Our question is at what share of Hf replaced by Zr the volume per atom of HfWN2 (P-6) reaches 11.769 Å³, allowing a tolerance of 0.010 Å³. To answer it, we run calculations with PET-MAD-S 1.6 in UPET 0.3.1. Only 0, 33.3, 66.7 and 100 % are available as settings for the runs, and any answer must be chosen from among them.

At 33.3 %, the starting point of the search, the result is 11.638 Å³.

This is too low, but from a single run we cannot yet tell which way to go, so we make a second run at 100 %. It gives 11.768 Å³.

This is close enough to 11.769 Å³ to count as a match, so no further runs are needed. In total we made two runs.